Dependence of the density of Cs2PdI2F4 (C2/m) on biaxial strain in the (010) plane

For Cs2PdI2F4 (C2/m), the biaxial strain in the (010) plane is varied until the density is within 0.02 g/cm³ of 4.24 g/cm³. All runs use PBE in SIESTA 5.4.2. No runs are provided outside the set -1.2, 0, +1.2 and +2.4 %.

The search starts at 0 %, which gives 4.28 g/cm³.

Value so far: too high. Physically, stretching a crystal usually lowers its density. The search therefore moves to +1.2 %, with the result 4.18 g/cm³. No setting reaches the target. 0 % and +1.2 % are neighbouring settings whose results bracket 4.24 g/cm³, but neither lies within the tolerance. The closest is 0 %, with 4.28 g/cm³. Linear interpolation between the two results reaches 4.24 g/cm³ at about +0.5 %.